Using PBE in VASP 6.6.1, we calculate the density of 10 crystals of space group Cm that contain tellurium, one at a time, until we find one at 5.80 g/cm³ within 0.05 g/cm³.

The following table gives the known mean atomic mass for every candidate.

| candidate | mean atomic mass (u) |
|---|---|
| Zn2Cd3HgTe6 | 120 |
| Cd7Te4Se2S | 106 |
| Zn3HgTe2SeS | 95 |
| ZnCd2Te3 | 112 |
| Na2BiSbTeS3 | 75 |
| Zn4TeS3 | 61 |
| Cd3HgTe3Se | 125 |
| TiReSnTe6 | 124 |
| MgZnPb2Te4 | 127 |
| Sc2Sn2Te5 | 107 |

When choosing among crystals of space group Cm that contain tellurium, it helps that a higher mean atomic mass has mostly gone with a higher density in earlier results for such crystals. We let this guide the search. Our first calculation is for TiReSnTe6, with a result of 6.69 g/cm³. The value lies above the target, so we turn to Zn3HgTe2SeS, whose mean atomic mass of 95 u is lower. It comes out at 5.82 g/cm³. That makes this crystal the one we wanted, and the search is done.